The target is a band gap of 0.54 eV with a tolerance of 0.07 eV, among 13 crystals of space group C2/m. Calculations use PBE in FLEUR MaX-R8.1, one candidate at a time. The geometries come from a prior relaxation with PBEsol.

The following table gives the mean atomic mass, already known, for each candidate.

```
candidate   mean atomic mass (u)
Sr2ZrHfN4                   62.6
Mn3Hg2O8                    53.4
Fe4Ni3Pt                    74.3
TiIr3O8                     62.7
SiGe7                       67.1
Sn2OF5                      43.6
Au3Pd2Ir                   166.0
Mg2ZnCdS4                   44.3
ZrTiSi4                     41.9
SiGe2                       57.8
CrWSi4                      58.0
Sc3GaIn2N6                  43.2
Mg5Cd2O7                    32.7
```

Among crystals of space group C2/m, a higher mean atomic mass has mostly gone with a smaller band gap in earlier results, and the search uses this. We begin with Mg5Cd2O7. Its band gap comes out as 1.68 eV. To bring the value down, the next choice has a higher mean atomic mass: Fe4Ni3Pt, with 74.3 u, giving 0.00 eV. A straight line through the last two results puts the target at a mean atomic mass of about 60.9 u. Of the remaining candidates, Sr2ZrHfN4 comes nearest (62.6 u) and gives 0.25 eV. A straight line through the two latest results reaches the target at a mean atomic mass near 49.0 u. Mn3Hg2O8 has the closest mean atomic mass of the remaining crystals, 53.4 u, and yields 0.61 eV. That matches the target of 0.54 eV, and the search among the crystals stops here.